Calculations with PW91, run in SIESTA 5.4.2, are used to find the thickness of a film with (111) faces at which NiAs2 (fluorite) has a work function of 4.56 eV to within 0.01 eV. Before the calculations, the structures were relaxed using PBEsol. Runs can be performed only at 6.7, 10, 13.4 and 16.7 Å.

Starting at 13.4 Å gives 4.76 eV. As the value is too high and the direction is not yet known, the next run is at 16.7 Å. It yields 4.80 eV.

The last step went the wrong way, so the next run is at 10 Å, on the other side. It gives 4.73 eV. Not yet far enough, so the search continues to 6.7 Å, which gives 4.56 eV. That is close enough to 4.56 eV, and the search finishes here.